# Screening crystals that contain indium for a target minimum direct gap

Which of 12 crystals that contain indium has a minimum direct gap of 0.60 eV within 0.08 eV is determined by LDA calculations in ABINIT, one candidate at a time. Before the calculations, each structure was relaxed with PBEsol. The mean atomic mass of each candidate is already known:

| candidate | mean atomic mass (u) |
|---|---|
| Al7InN8 (Cmmm) | 25.98 |
| Al7InN8 (P3m1) | 25.98 |
| Ga2InB2N5 (I-4m2) | 34.59 |
| In2O3 (R-3c) | 55.53 |
| Ba3In2O6 (I4/mmm) | 67.06 |
| YAl2InN4 (P3m1) | 39.21 |
| Ga3InP4 (R3m) | 55.99 |
| YIn2N3 (Immm) | 60.09 |
| RbInTe2 (I4/mcm) | 113.87 |
| Al2GaInN4 (I-4) | 36.82 |
| ScInO3 (R3c) | 41.55 |
| InBN2 (P-4m2) | 38.41 |

Among crystals that contain indium, a higher mean atomic mass has mostly gone with a smaller minimum direct gap in earlier results. The search uses this as a guide.

The minimum direct gap of Ga3InP4, the first candidate, comes out as 0.90 eV.

Too high, so we move to a higher mean atomic mass: YIn2N3, with 60.09 u, gives 0.64 eV.

The result meets the target of 0.60 eV within tolerance, and the search ends with this crystal after two runs.